We searched 11 crystals of the CsCl type for one with a transverse speed of sound of 1.713 km/s (within 0.070 km/s). Candidates were calculated one after another with PET-MAD-S 1.6 in UPET. We used the known mean atomic mass of the candidates, listed here.

<table>
<tr><th>candidate</th><th>mean atomic mass (u)</th></tr>
<tr><td>LiSc</td><td>26</td></tr>
<tr><td>ScRu</td><td>73</td></tr>
<tr><td>LuAg</td><td>141</td></tr>
<tr><td>AlRu</td><td>64</td></tr>
<tr><td>ZrNi</td><td>75</td></tr>
<tr><td>YHg</td><td>145</td></tr>
<tr><td>YZn</td><td>77</td></tr>
<tr><td>LuHg</td><td>188</td></tr>
<tr><td>YCd</td><td>101</td></tr>
<tr><td>CsBr</td><td>106</td></tr>
<tr><td>TaMo</td><td>138</td></tr>
</table>

For crystals of the CsCl type, earlier results indicated that the transverse speed of sound is mostly lower where the mean atomic mass is higher. The choice was guided by this. First calculated was ScRu, with a transverse speed of sound of 2.711 km/s. The value was above the target. We moved to a higher mean atomic mass and took TaMo (138 u), which gave 2.361 km/s. Since the result was too high, we chose LuHg, with a higher mean atomic mass (188 u). Its result was 1.519 km/s. This was too low, so a crystal with a lower mean atomic mass came next: YHg, whose mean atomic mass is 145 u. It gave 1.668 km/s. That matched the target of 1.713 km/s, and no further crystals were checked.